Here's a search for the pressure at which HfTiO4 (R-3m) has a density of 8.241 g/cm³ (tolerance 0.030 g/cm³). All runs are MACE-MPA-0, done in MACE. Runs are limited to 0, 5, 10, 15 and 20 GPa, and no other settings are available.

The first run, at 0 GPa, gives 7.930 g/cm³.

As the value is too low and pressure raises the density, the search shifts to 10 GPa. That run gave 8.234 g/cm³.

That's within the tolerance, so the search is done.